# Worked exercise: setting the mean nearest-neighbour distance of MnAlGe (P4/nmm) through the strain along [001] under uniaxial stress

The exercise asked at which strain along [001] under uniaxial stress the mean nearest-neighbour distance of MnAlGe (P4/nmm) reached 2.5114 Å, within 0.0020 Å. Calculations with PET-OMat-S in UPET were used to answer it. Runs could be carried out only at -3, -2, -1 and 0 %, so the search was restricted to these settings.

A first run was made at -3 %. It gave 2.4962 Å. At this stage the value was too low. It is known that stretching a crystal usually moves its atoms apart. The search therefore continued with -1 %, and the result was 2.5249 Å. The linear estimate from the last two runs was about -1.9 %. The closest setting available was -2 %, and it gave 2.5104 Å. This fell within the tolerance, so the search was complete after three runs.